At which thickness of a hydrogen-capped film with (001) faces does the band gap of Si (diamond) come to 1.92 eV, within 0.04 eV? We determine this with r2SCAN+rVV10 in VASP 6.6.1. A relaxation with r2SCAN provides the crystal structures used here. Only the settings 4.1, 5.4, 6.8 and 8.2 Å are open to calculation.

Our first run uses 5.4 Å and returns 2.24 eV. Since the result is too high and one run does not fix the direction, a second run follows at 4.1 Å. It gives 2.50 eV. We reverse direction and run at 6.8 Å, since the last step leads away from the target. This yields 1.90 eV. The value falls within the tolerance, and the search concludes here.